We determine, through calculations with PBEsol in GPAW, the pressure at which the mean nearest-neighbour distance of Rb2SnCl6 (Fm-3m) equals 2.6518 Å within 0.0020 Å. Because the runs could be performed only at 0, 0.5, 1, 1.5 and 2 GPa, the search for the wanted value is restricted to these settings.

We begin at 0 GPa, which yields 2.6913 Å. The value so far was too high. Because pressure usually brings the atoms closer together, the next run used 1 GPa, which gave 2.6694 Å. Drawing a straight line through the last two results places the target near 1.80 GPa. The run at 2 GPa, the nearest possible setting, gives 2.6531 Å. The value is therefore acceptable, and the search concludes after three runs in total.

Taken together, the runs form the sequence shown in the table below, from first to last.

| pressure (GPa) | mean nearest-neighbour distance (Å) |
|---|---|
| 0 | 2.6913 |
| 1 | 2.6694 |
| 2 | 2.6531 |